## Ti2N2O (Cmc2_1): setting the density by share of Ti replaced by Ge

The task is to find the share of Ti replaced by Ge at which the density of Ti2N2O (Cmc2_1) reaches 3.978 g/cm³, within 0.080 g/cm³. We answer this with MACE-MPA-0 calculations in MACE. You can pick from 0, 25, 50, 75 and 100 %, and no other settings are possible for the runs.

Our starting point is 0 %, with a result of 2.754 g/cm³. The first run used the setting at one end of the range, and its result was too low. That leaves only the settings on one side, so the next run uses 50 %, which gives 3.443 g/cm³. From the last two runs, a linear estimate puts the target at roughly 89 %. We run at 100 %, as close as we can get, and obtain 4.440 g/cm³. Drawing a straight line through the last two results, the target lies near 77 %. The nearest available setting, 75 %, gives 3.993 g/cm³. This value is close enough to the target, and we stop after four runs.